Which of the crystals that contain tin has the wanted volume per atom

Among 10 crystals that contain tin, we looked for one with a volume per atom of 14.93 Å³, within 0.50 Å³. The volume per atom was calculated with LDA in SIESTA, candidate by candidate.

The mean atomic mass did not need calculating. It was known for all candidates, as follows.

| candidate | structure | mean atomic mass (u) |
|---|---|---|
| GeSn | Pmma | 96 |
| MgSnO3 | I4/mcm | 38 |
| SnPbF4 | P4/nmm | 67 |
| LiAgPtSn | F-43m | 107 |
| CaSn3 | Cu3Au type | 99 |
| CdCu2SnSe3S | Cm | 78 |
| HfGeSn2N4 | Cm | 68 |
| HfSnSe2S2 | Cm | 87 |
| AgSnN | P6_3mc | 80 |
| SnPbTe2 | R-3m | 145 |

We relied on a trend seen in crystals that contain tin. Where the mean atomic mass was higher, the volume per atom was mostly larger too. The next candidate was picked on that basis. A first calculation on AgSnN gave a volume per atom of 15.52 Å³. That was too high. So a crystal with a lower mean atomic mass came next: CdCu2SnSe3S, with 78 u. It gave 23.06 Å³. CdCu2SnSe3S moved the result away from the target, contrary to the rule. Other things besides mean atomic mass mattered. The search went on. Since the value was above the target, MgSnO3 was tried next, with a lower mean atomic mass of 38 u. The result was 11.77 Å³. The result was below the target. We chose SnPbF4, whose mean atomic mass was higher at 67 u. It gave 14.94 Å³. This crystal met the target of 14.93 Å³. The search ended.